# A search among crystals of space group Cmmm that contain sulfur for a given density of states near the Fermi level

Calculations with PBEsol in GPAW, one candidate at a time, are to find which of 11 crystals of space group Cmmm that contain sulfur has a density of states near the Fermi level of 0.132 states/eV per atom within 0.020 states/eV per atom.

The following table gives, for each candidate, the mean nearest-neighbour distance obtained in earlier calculations.

| candidate | mean nearest-neighbour distance (Å) |
|---|---|
| ZrMoS4 | 2.40 |
| TaAlS4 | 2.37 |
| W2S3O3 | 2.06 |
| CrRhS2O2 | 2.07 |
| LiTa2AgS6 | 2.46 |
| BaCd2S3 | 2.63 |
| TiSnS4 | 2.42 |
| RuSnS4 | 2.37 |
| KTa2AgS6 | 2.50 |
| PtRuS4 | 2.32 |
| Ta2S5 | 2.37 |

In crystals of space group Cmmm that contain sulfur, as earlier results show, the density of states near the Fermi level mostly falls as the mean nearest-neighbour distance rises, being lower where the mean nearest-neighbour distance is larger, and the choice follows this.

For LiTa2AgS6, the first candidate, the density of states near the Fermi level comes out as 0.210 states/eV per atom.

Too high. Moving to a larger mean nearest-neighbour distance, the next candidate is KTa2AgS6 (2.50 Å), which gives 0.251 states/eV per atom.

Against expectation from the mean nearest-neighbour distance, the result for KTa2AgS6 lies further from the target. Further candidates follow. Since the result lies above the target, the next candidate should have a larger mean nearest-neighbour distance. The choice is BaCd2S3 (2.63 Å), giving 0.114 states/eV per atom.

This crystal matches the target, and the search ends here.